From 9 crystals that contain manganese, a crystal with a density of 7.97 g/cm³, within 0.20 g/cm³, was sought. Each candidate was calculated individually with PET-OMat-S in UPET 0.3.1.

The table below lists the mean atomic mass, known in advance for each candidate.

\begin{tabular}{lr}
\hline
candidate & mean atomic mass (u) \\
\hline
Mn2CoRuGe2 (P-6m2) & 69 \\
Y2MnFeO6 (P-6m2) & 38 \\
Zr2MnMoB8 (Pmmm) & 35 \\
Mn3Co3SbAsP (P-6) & 63 \\
MnZnSe2 (P3m1) & 70 \\
MnFeB8 (P2/m) & 20 \\
MnFe4SiB2 (I4/mcm) & 41 \\
MnFe2CoNi8 (P4/mmm) & 58 \\
Hf2MnZnO6 (R3) & 57 \\
\hline
\end{tabular}

Earlier results for crystals that contain manganese showed that those with a higher mean atomic mass mostly had a higher density. This guided the choice of candidates.

The initial candidate, MnFe4SiB2, gave a density of 6.99 g/cm³.

The next candidate, Hf2MnZnO6, was chosen for its higher mean atomic mass of 57 u, because the previous value was too low. It gave 7.81 g/cm³.

This value agreed with the target of 7.97 g/cm³ within the tolerance, and the crystal was taken as the one sought.